The aim is to find the biaxial strain in the (001) plane at which LaH2 (fluorite) has a minimum optical phonon frequency of 851.50 cm⁻¹, to within 2.00 cm⁻¹. I use LDA in VASP 6.6.1. Runs are available at 0, +1, +2 and +3 % and at no other settings.

Starting at 0 %, I get 857.50 cm⁻¹. My first run used the setting at one end of the range, and its result came out too high. That leaves only settings on one side, so I ran +1 % next, which gives 848.17 cm⁻¹. The search ends without a match. Results for 0 % and +1 %, adjacent settings, fall on either side of 851.50 cm⁻¹, and both are outside the tolerance. +1 % comes closest at 848.17 cm⁻¹. Interpolating linearly between them, I estimate the target setting at about +0.6 %.